## Worked example: tuning the density of HfSi2GeO8 (Imm2) through the pressure

For HfSi2GeO8 (Imm2), we look for the pressure at which the density comes to 6.401 g/cm³, allowing a deviation of 0.030 g/cm³. Each run uses SevenNet-l3i5 in SevenNet. Calculations are available only at the following settings: 0, 5, 10 and 20 GPa.

We begin at 0 GPa and obtain 6.248 g/cm³. The value so far is too low. Because pressure raises the density, the next setting should lie on the side this indicates, so we try 5 GPa. It gives 6.385 g/cm³. We have reached the target of 6.401 g/cm³ within the tolerance, so we stop.